Here we search 10 crystals that contain boron for one with a volume per atom of 12.69 Å³, accepting a deviation of 0.40 Å³. The calculations, made one candidate at a time, use r2SCAN in VASP. To guide the search we use the mean atomic mass, which is known for each candidate and shown in the following table.

```
candidate,structure,mean atomic mass (u)
SiB4,R-3m,14
ZnGeB4,Pmmm,30
B3PN2,Imm2,15
Ga3InB,Pm-3m,67
BaLaCuBO5,P4bm,48
Al2B3Sb5,Imm2,70
BAs,NiAs type,43
Al2B4PN5,P3m1,17
B2SeC,I-42d,28
AlBP2,P3m1,25
```

For crystals that contain boron, earlier results suggest a simple rule: where the mean atomic mass is higher, the volume per atom is mostly larger as well. We let this rule guide the search. We begin with Al2B3Sb5. Its volume per atom comes out as 22.28 Å³. We are above the target, so we look for a lower mean atomic mass. The choice falls on B2SeC, with 28 u, which gives 9.86 Å³. The last two results define a straight line, which reaches the target at a mean atomic mass of approximately 38 u. The remaining candidate nearest to this is BAs, with 43 u, and it gives 12.46 Å³. Since the value lies within the tolerance, this is the crystal we set out to find. In total the search required three runs.